**Point defects in crystals that contain oxygen screened for a target change in volume per atom**

Out of 17 point defects in crystals that contain oxygen, one with a change in volume per atom of 4.2 % is wanted, within 0.5 %. The change in volume per atom of each candidate is calculated separately, with HSE06 in VASP.

The table below lists the distance to the site's neighbours of every candidate, taken from earlier calculations.

```
candidate  crystal structure                                            defect  mean distance to neighbours (Å)
AlCuO2              P6_3/mmc                        Pt-doped, cell of 32 atoms                             1.99
BaSnO3      cubic perovskite                                           16.7% S                             2.46
Zr3GeO8                I-42m                         S-doped, cell of 24 atoms                             2.49
HfO2                P4_2/nmc                        Ce-doped, cell of 24 atoms                             2.24
Ba3V2O8                 R-3m                                           12.5% P                             2.26
Si3Bi2O9              P6_3/m                        Sb-doped, cell of 28 atoms                             2.01
SrSiO3      cubic perovskite                        Ba-doped, cell of 40 atoms                             2.63
SnO2                P4_2/mnm                        Si-doped, cell of 24 atoms                             2.22
ZnSiO3                   R3m                                           8.33% N                             1.82
GaInO3              P6_3/mmc                                            25% Al                             1.89
MgZnO2                 I-42d  25% Li, +0.75% biaxial strain in the (001) plane                             2.01
Ba3Nb2O8                R-3m                                           12.5% S                             2.32
Al4CO4                Cmc2_1                                           12.5% S                             2.19
Ba5Ta4O15              P-3m1                        Br-doped, cell of 24 atoms                             2.57
SiO2                  rutile                        Pb-doped, cell of 48 atoms                             2.03
Li3PO4                Pmn2_1                        Br-doped, cell of 32 atoms                             2.26
TiO2                P4_2/mnm                        Pt-doped, cell of 24 atoms                             2.00
```

Earlier results for point defects in crystals that contain oxygen show that those with a larger distance to the site's neighbours mostly have a larger change in volume per atom. This guides the choice of candidates.

A first calculation for Ba3V2O8 with 12.5% P gives a change in volume per atom of 16.2 %.

The result is above the target. We therefore move to a crystal with a smaller distance to the site's neighbours, namely ZnSiO3 with 8.33% N (1.82 Å), which gives 0.4 %.

A straight line through the last two results puts the target at a distance to the site's neighbours of about 1.93 Å. Of the candidates left, GaInO3 with 25% Al comes nearest, at 1.89 Å, and it gives -1.6 %.

With GaInO3 with 25% Al, the value moved away from the target despite the rule of thumb, so the distance to the site's neighbours is not the whole story. The search carries on from here. Since the value is too low, the next choice is Al4CO4 with 12.5% S, with a larger distance to the site's neighbours of 2.19 Å. The result is 5.3 %.

That is too high. A candidate with a smaller distance to the site's neighbours is needed, so Pb-doped SiO2 (2.03 Å) comes next and gives 4.5 %.

The result lies within the tolerance, which makes this the crystal the search set out to find.